# The Young's modulus of crystals of space group Cmmm: a search for a given value

To identify which of 8 crystals of space group Cmmm reaches a Young's modulus of 31 GPa within 7 GPa, the Young's modulus is calculated candidate by candidate with LDA as implemented in GPAW.

The formation energy of each candidate, known from earlier calculations, is listed in the following table.

```
candidate   formation energy (eV/atom)
ScZrCo4Si4                       -0.91
TiTaAl6                          -0.38
SrCaFe4As4                       -0.66
SrCaRu4P4                        -0.97
TiSiO4                           -3.17
ZrGeO4                           -2.84
Li5Mg3                           -0.06
HfGeO4                           -2.86
```

Earlier results indicate that, within crystals of space group Cmmm, the Young's modulus mostly falls as the formation energy rises: those with a higher formation energy have a lower Young's modulus. The search was directed on this basis.

For HfGeO4, the first crystal calculated, the Young's modulus comes out as 312 GPa.

The result lies above the target. Accordingly, Li5Mg3, whose formation energy of -0.06 eV/atom is higher, is calculated next and gives 31 GPa.

This crystal is therefore the one that was sought, and the search was concluded after two runs.